Candidates: 10 crystals that contain nitrogen. Target band gap: 5.2 eV, within 0.1 eV. Method: mBJ in VASP, one candidate at a time. Before these calculations, each structure was relaxed with PBE. Below, each candidate appears with its known mean atomic mass.

| candidate | mean atomic mass (u) |
|---|---|
| KLiTiN2 (P-4m2) | 24.38 |
| GaInBN3 (P3m1) | 39.56 |
| Al6P5N (C222) | 27.56 |
| Si3Ge3N8 (Imm2) | 29.59 |
| YScN2 (C2/m) | 40.47 |
| Na2CaIN (P4/mmm) | 45.39 |
| AlN (wurtzite) | 20.49 |
| ScInN2 (P3m1) | 46.95 |
| SiGe3Sn4N8 (P1) | 52.05 |
| AlGa5N6 (R3) | 38.30 |

The choice is guided by earlier results for crystals that contain nitrogen. There, a higher mean atomic mass usually means a smaller band gap.

Candidate one is Na2CaIN. Result: 1.4 eV.

That is too low. The next candidate has a lower mean atomic mass: AlN, at 20.49 u. It gives 5.2 eV.

The result matches 5.2 eV. This crystal is the answer.